Finding the pressure that gives GaCuAg5Sn (Pmm2) a chosen lattice parameter b

Using VASP 6.6.1 with PBE, we search for the pressure at which GaCuAg5Sn (Pmm2) reaches a lattice parameter b of 5.803 Å, within 0.008 Å. Calculations are available only at the following settings: 0, 2.5, 5 and 7.5 GPa.

Our starting point is 0 GPa, which gives 5.956 Å. The value so far is too high. Since pressure usually shortens the lattice parameters, the next setting should lie on the side this indicates, so we try 5 GPa. It gives 5.844 Å.

A linear estimate from the last two runs puts the target at about 6.8 GPa. The nearest setting we can use is 7.5 GPa, and it gives 5.803 Å. This is within the tolerance of the target, so the search ends here.